Search over pressure for a target lattice parameter c in Ta4NbVN6 (P-6)

Calculations with r2SCAN in VASP 6.6.1 were run to find the pressure that brought the lattice parameter c of Ta4NbVN6 (P-6) to 5.734 Å within 0.002 Å. No runs could be made outside the settings 0, 2.5, 5 and 7.5 GPa.

The search started at 7.5 GPa, which gave 5.707 Å.
It was known that pressure usually shortens the lattice parameters. As the current value was too low, the search moved to 2.5 GPa, which gave 5.733 Å.
This satisfied the target value, 5.734 Å, within the tolerance. The search was stopped after two runs.